Locating a given energy above the bulk among sheets that contain phosphorus

The aim is to identify, among 11 sheets that contain phosphorus, a crystal whose energy above the bulk is 0.91 J/m² to within 0.01 J/m². Candidates are calculated one after another with rVV10 using the unnamed code.

Earlier calculations give the following values of mean nearest-neighbour distance for the candidates.

```
candidate          form  mean nearest-neighbour distance (Å)
MgPSe3     single layer                                 2.34
MnFePBr        4 layers                                 2.34
VCrP2Se8   single layer                                 2.31
Mn2SbPSe6      2 layers                                 2.46
Al2InP3    single layer                                 2.59
TiVP2Te6   single layer                                 2.56
FePTe3     single layer                                 2.52
ZrTiP2Cl2      3 layers                                 2.51
SiP            3 layers                                 2.29
Ge3As2P        2 layers                                 2.45
AgBP2S6        3 layers                                 2.06
```

In earlier results for sheets that contain phosphorus, the energy above the bulk was mostly higher when the mean nearest-neighbour distance was larger. This tendency is used to select among the candidates.

1. The first calculation, for TiVP2Te6, yields 0.40 J/m².
2. Too low, so the search moves to a larger mean nearest-neighbour distance. Al2InP3, with 2.59 Å, gives 0.91 J/m².

The search therefore ends with this crystal, having required two runs in total.